We sought, among 10 crystals that contain lithium, a crystal with a Grüneisen parameter of 1.562, within 0.020. The Grüneisen parameter was calculated for one candidate at a time with PBEsol in VASP.

For reference, the values of bulk modulus obtained in earlier calculations are summarised below for all candidates.

```
candidate              bulk modulus (GPa)
Li2CuAs (P6_3/mmc)                     58
Li2CuSn (F-43m)                        59
LiCu3 (Cu3Au type)                    109
LiInGe (half-Heusler)                  48
LiScPd2 (P4/mmm)                      109
Li2AuGe (F-43m)                        72
LiNbO3 (R-3)                           89
BaLiAs (P6_3/mmc)                      39
Li2AgGe (F-43m)                        60
Li2CuGe (F-43m)                        68
```

Previous results for crystals that contain lithium show a general tendency for the Grüneisen parameter to be larger when the bulk modulus is higher, and candidates were chosen with this in mind.

The calculation for Li2AuGe, the first candidate, gives 1.820. This is too high, so a crystal with a lower bulk modulus was chosen next: BaLiAs, with a bulk modulus of 39 GPa. It gives 1.182. A straight line through the last two results puts the target at a bulk modulus of about 59 GPa. Of the remaining candidates, Li2CuSn comes closest (59 GPa), and it gives 1.550. This crystal meets the requirement, and no further candidates were examined.